One candidate at a time, PBEsol calculations in Quantum ESPRESSO 7.5 are used to find which of 11 films that contain vanadium reaches a surface energy of 3.04 J/m², to within 0.10 J/m².

From earlier calculations, the mean nearest-neighbour distance is available for every candidate. These values are tabulated below.

| candidate | crystal structure | film | mean nearest-neighbour distance (Å) |
|---|---|---|---|
| V2C(10-10) | CdI2 type | 12.4 Å | 1.9852 |
| VAlC2(10-10) | P6_3mc | 8.5 Å | 1.9294 |
| V2CdO6(010) | C2/m | 7.1 Å | 1.7586 |
| VBS4(100) | I-4 | 10.1 Å | 1.9409 |
| VInC2(10-10) | P6_3mc | 14.8 Å | 1.9435 |
| ScVAl2(110) | Pmmm | 4.6 Å | 2.5655 |
| VMnSi4(100) | C2/m | 3.8 Å | 2.4293 |
| V2MnFe(110) | P4/mmm | 8.0 Å | 2.3672 |
| VPt2(010) | Immm | 7.6 Å | 2.6156 |
| VSi2(0001) | P6_422 | 10.5 Å | 2.4641 |
| YVO4(100) | I4_1/amd | 10.7 Å | 1.7944 |

For films that contain vanadium, a larger mean nearest-neighbour distance has mostly been found together with a higher surface energy in earlier results. The next candidate was selected on this basis. The search begins with VBS4(100), which gives 0.27 J/m². To raise the value, VPt2(010) is calculated (mean nearest-neighbour distance 2.6156 Å, larger): 3.07 J/m². With this result the search ends, since this crystal is the one being looked for.